Using PBEsol+SOC in VASP, we calculate the strain normal to the plane of Pb2SeS (P4/mmm) at several settings of the biaxial strain in the (110) plane, looking for the one that gives 0.262 % within 0.050 %. Runs are available at -2.4, -1.2, +1.2 and +2.4 % and at no other settings.

Our starting point is +1.2 %, which gives −0.225 %. It helps to recall that a crystal that is stretched in a plane usually gets thinner across it. With the value too low, this points us toward −2.4 %, which gives 0.470 %. The straight line through our last two points crosses the target near −1.3 %. Running at −1.2 %, the closest setting, gives 0.230 %. This result is close enough to the target, so the search stops after three runs.